Take YTaO4 (P-4m2). We change its pressure until the lattice parameter c is 5.4095 Å, within 0.0050 Å. The calculations are MACE-MPA-0, done in MACE. There are runs at 0, 2, 4 and 6 GPa. Those are the only settings we can use.

Start with 4 GPa. The value comes out at 5.3418 Å. Right now we are too low. From physics, pressure usually shortens the lattice parameters. So the next run should use 2 GPa. That run gives 5.3730 Å. Draw a straight line through the last two runs. It hits the target at about −0.3 GPa. The nearest setting we can use is 0 GPa, and it gives 5.4072 Å. This meets the target 5.4095 Å within the tolerance. No more runs are needed.